To answer at which biaxial strain in the (0001) plane the volume per atom of ZrSnSeS3 (P3m1) reaches 23.423 Å³ within 0.040 Å³, runs with rev-vdW-DF2 in VASP are carried out. Only the settings -0.75, 0, +0.75 and +1.5 % were available for the runs.

The first run, at 0 %, gives 23.626 Å³. It is known that stretching a crystal usually gives it more volume. With the present value too high, the next run therefore uses -0.75 %, which yields 23.398 Å³. The tolerance is satisfied at this point, which concludes the search.